### Which strain along [110] under uniaxial stress gives Fe (bcc) the wanted mean nearest-neighbour distance

At which strain along [110] under uniaxial stress does Fe (bcc) have a mean nearest-neighbour distance of 2.452 Å, within 0.001 Å? The calculations below, done with PET-OMat-S in UPET, answer this. Runs are possible only at 0, +0.75, +1.5 and +2.25 %.

Run one, at 0 %: 2.455 Å. With the first run at the limit of the range giving a value that was too high, every remaining setting lies on one side of it. Next in line was +1.5 %, which gave 2.449 Å. Drawing a straight line through the last two results puts the target near +0.75 %. I ran the nearest setting, +0.75 %, and got 2.452 Å. That is within the tolerance of the target, so the search ends here.